Aim: to find which of 11 crystals of space group I4/mcm has a Debye temperature of 360.5 K, within 10.0 K. The Debye temperature is calculated with SevenNet-l3i5 in SevenNet 0.13.0, one candidate at a time.

Earlier calculations give the following values of volume per atom for the candidates.

| candidate | volume per atom (Å³) |
|---|---|
| Al5Ni | 15.65 |
| FePb2 | 22.32 |
| MnSi2 | 12.53 |
| Al5Co | 15.56 |
| RbO3 | 19.99 |
| W5SiB2 | 12.91 |
| Th2Al | 28.18 |
| In2Ni | 18.68 |
| WAs2 | 16.96 |
| Al5Ru | 16.79 |
| Ba3HfO5 | 19.48 |

The choice is guided by earlier results for crystals of space group I4/mcm: in most of them, a larger volume per atom is accompanied by a lower Debye temperature.

The search starts with Al5Co, which gives 419.8 K. Too high. Moving to a larger volume per atom, the search takes WAs2, whose volume per atom is 16.96 Å³, and obtains 286.8 K. A straight line through the last two results puts the target at a volume per atom of about 16.18 Å³. Of the remaining candidates, Al5Ni (15.65 Å³) comes nearest, and it gives 397.9 K. Joining the two latest results by a straight line places the target near a volume per atom of 16.09 Å³. Al5Ru, with 16.79 Å³, is the nearest remaining candidate and yields 356.7 K. This is the crystal that was sought, and the search ends.